The aim is to find, among 9 crystals that contain lithium, a crystal whose minimum direct gap comes to 4.43 eV within 0.20 eV. The minimum direct gap of one candidate at a time is calculated with WC in Elk. The calculations start from crystal structures that had previously been relaxed with PBEsol.

Before any calculation of the target property, the mean atomic mass of every candidate was already available, as listed below.

| candidate | mean atomic mass (u) |
|---|---|
| Li2O (antifluorite) | 10.0 |
| Na2Li2TeO (R-3m) | 33.9 |
| LiMgAs (half-Heusler) | 35.4 |
| LiMgSb (half-Heusler) | 51.0 |
| Na2Li2SeO (R-3m) | 25.8 |
| LiI (rock salt) | 66.9 |
| Li3BrO (Pm-3m) | 23.3 |
| LiAlO2 (R-3m) | 16.5 |
| BaCaLi2Sb2 (P-3m1) | 72.5 |

Since earlier results for crystals that contain lithium show that those with a higher mean atomic mass mostly have a smaller minimum direct gap, the mean atomic mass served as a guide in choosing the next candidate.

Calculating LiAlO2 first yields a minimum direct gap of 6.49 eV. That result is too high, so the next candidate is a crystal with a higher mean atomic mass: LiMgAs, whose mean atomic mass is 35.4 u. It gives 1.64 eV. According to a linear estimate based on the last two results, a mean atomic mass of about 24.5 u should meet the target. Of the remaining candidates, Li3BrO lies closest at 23.3 u, and the calculation returns 4.33 eV. This crystal is therefore the one the search was looking for, found after three runs.